Using PBE+D3(BJ) in Quantum ESPRESSO, we calculate the minimum direct gap of InTe (P6_3/mmc) at several settings of the biaxial strain in the (0001) plane, looking for the one that gives 0.536 eV within 0.030 eV. Runs are available at -3.6, -2.4, -1.2 and 0 % and at no other settings.

Starting at 0 %, the calculation returns 0.305 eV. The value from the first run, made at the end of the range, is too low. The remaining settings all lie on one side, so -1.2 % comes next. It yields 0.520 eV. That result is close enough to 0.536 eV, and we can stop.